**Searching crystals that contain copper for a wanted maximum zone-centre phonon frequency without LO shift**

Which of these 12 crystals that contain copper has a maximum zone-centre phonon frequency without LO shift of 279.71 cm⁻¹, within 3.00 cm⁻¹? The maximum zone-centre phonon frequency without LO shift is calculated with EAM in LAMMPS, one candidate at a time.

From earlier calculations, the candidates have the following values of mean nearest-neighbour distance:

| candidate | structure | mean nearest-neighbour distance (Å) |
|---|---|---|
| Cu3Ag2 | R-3m | 2.619 |
| Cu7Au | Fm-3m | 2.605 |
| Co9Cu5 | P3m1 | 2.508 |
| Zr2FeCu3 | R-3m | 2.594 |
| CoNi2Cu6Pt3 | Pmm2 | 2.513 |
| Cu3Pd2 | R-3m | 2.599 |
| CoCu2Pt | R3m | 2.554 |
| CoCuPt2 | I-4m2 | 2.624 |
| NiCuPt | P3m1 | 2.526 |
| Co2NiCu2 | Imm2 | 2.505 |
| Cu3Au2 | C2/m | 2.590 |
| Ti2Cu2Ag | R3m | 2.731 |

The choice is guided by earlier results for crystals that contain copper, where the maximum zone-centre phonon frequency without LO shift is mostly lower when the mean nearest-neighbour distance is larger. Starting with Co2NiCu2, we get 289.44 cm⁻¹. Since that is too high, we pick NiCuPt, whose mean nearest-neighbour distance is larger at 2.526 Å. Its result is 264.78 cm⁻¹. A linear estimate from the last two results points to a mean nearest-neighbour distance of about 2.513 Å. The closest remaining candidate is CoNi2Cu6Pt3, at 2.513 Å, and it gives 285.65 cm⁻¹. After three runs, the search ends without a match. Going by the results so far and the rule behind the search, the crystal we want should have a mean nearest-neighbour distance between 2.513 Å and 2.526 Å, but none of the untried candidates falls in that range. The nearest result was CoNi2Cu6Pt3's, at 285.65 cm⁻¹.